Among 14 crystals of space group Cm, we look for a mean nearest-neighbour distance of 2.69 Å, within 0.04 Å. The mean nearest-neighbour distance of each candidate is calculated in turn, with PET-OMAD-S in UPET 0.3.1. The table below lists the mean atomic mass of each candidate, which is already known.

| candidate | mean atomic mass (u) |
|---|---|
| ZnCd3S4 | 66.4 |
| CaMgMo2N6 | 34.0 |
| GaInSb2 | 107.0 |
| Hg6Te5Se | 160.0 |
| GaBAs2 | 57.6 |
| TaVF | 83.6 |
| Mg5TeSeS3 | 42.4 |
| TiTa4NbC6 | 78.1 |
| AlGaIn2O6 | 42.2 |
| Zn2Cd3HgSe6 | 95.2 |
| Al2Ga3BN6 | 29.8 |
| GaB4As5 | 48.8 |
| In2Ag2Sn | 112.8 |
| AlGa2InAs3N | 65.0 |

We can use what is known about crystals of space group Cm. In earlier results, those with a higher mean atomic mass mostly had a larger mean nearest-neighbour distance, and we choose the next candidate accordingly.

Our first calculation is for AlGa2InAs3N, with a result of 2.21 Å. The result is below the target, so the next candidate should have a higher mean atomic mass. We take In2Ag2Sn, whose mean atomic mass is 112.8 u, and get 2.92 Å. A straight line through the last two results puts the target at a mean atomic mass of about 97.3 u. Of the candidates left, Zn2Cd3HgSe6 comes nearest, with 95.2 u, and it gives 2.52 Å. From the last two results, a straight line suggests a mean atomic mass of roughly 102.7 u. Among the candidates still open, GaInSb2 is closest with 107.0 u. It gives 2.69 Å. This crystal is the one we were looking for, since its result lies within the tolerance of the target.